A search among crystals of three elements for a given effective hole mass

We search 10 crystals of three elements for an effective hole mass of 0.8 mₑ. The tolerance is 0.1 mₑ. Candidates are calculated one after the other with PBEsol+D3 in SIESTA. The band gap of the candidates, from earlier calculations, is listed below.

| candidate | band gap (eV) |
|---|---|
| CaSiO3 (cubic perovskite) | 3.837 |
| K3CdH5 (I4/mcm) | 3.372 |
| CaCO3 (R-3c) | 4.958 |
| In2HgSe4 (I-4) | 0.490 |
| Si2SnN4 (P2_1/m) | 2.199 |
| Mg2Zn3O5 (R3m) | 1.467 |
| Al3SbAs2 (I-4m2) | 1.150 |
| MgGeN2 (Pna2_1) | 2.706 |
| Mg4TeSe3 (P-43m) | 2.208 |
| Ga5Sb4P (I-4) | 0.335 |

Among crystals of three elements, those with a larger band gap mostly have a larger effective hole mass, according to earlier results. The search uses this trend. For Si2SnN4, the first candidate, the effective hole mass is 1.2 mₑ. This is too high, so a crystal with a smaller band gap is next: Mg2Zn3O5, with 1.467 eV. It gives 0.8 mₑ. The result for Mg2Zn3O5 is 0.8 mₑ, within the tolerance. The search needed two runs.